**Finding the strain along [010] under uniaxial stress at which Ga2BP3 (Cmc2_1) reaches a target transverse strain**

We want a transverse strain of 0.18 % for Ga2BP3 (Cmc2_1), within 0.03 %. The setting to change is the strain along [010] under uniaxial stress. All runs are MS0 calculations in VASP 6.6.1. The available settings are -1.5, -0.75, +0.75 and +1.5 %. Runs at any other setting are not possible.

Our first calculation is at −0.75 %. It yields 0.10 %. The last run gives a value that is too low. The next setting follows from the fact that a crystal that is stretched in one direction usually shrinks across it. It is −1.5 %, and it gives 0.23 %. The search ends without a match. The settings −1.5 % and −0.75 % are next to each other, and 0.18 % lies between their results. Both miss the tolerance. −1.5 % comes closest, at 0.23 %. Linear interpolation between the two gives about −1.21 %.